For Cd2SO (P4/mmm), the biaxial strain in the (110) plane giving a density of 6.552 g/cm³, to within 0.006 g/cm³, was sought through a series of calculations with PET-OMat-S in UPET. The runs were restricted to the following settings: -1, -0.5, 0, +0.5 and +1 %.

The search began at +1 %, where the calculation gave 6.432 g/cm³.

It was known that stretching a crystal usually lowers its density. As the value was too low, 0 % was chosen next, and it gave 6.499 g/cm³.

From the last two runs, a linear estimate placed the target at roughly -0.79 %. The nearest setting available was -1 %, which gave 6.566 g/cm³.

With the target between the values found at -1 % and 0 %, a run at -0.5 %, within that range, followed and gave 6.534 g/cm³.

Neither -1 % nor -0.5 % gave a result within the tolerance, although the two settings were neighbours and their results enclosed the target of 6.552 g/cm³. Of the two, -1 % was closer, with 6.566 g/cm³. The target would have been reached at about -0.78 % on a straight line between them.

The runs were entered in the following table in the order in which they were performed.

```
strain (%)  density (g/cm³)
1                     6.432
0                     6.499
-1                    6.566
-0.5                  6.534
```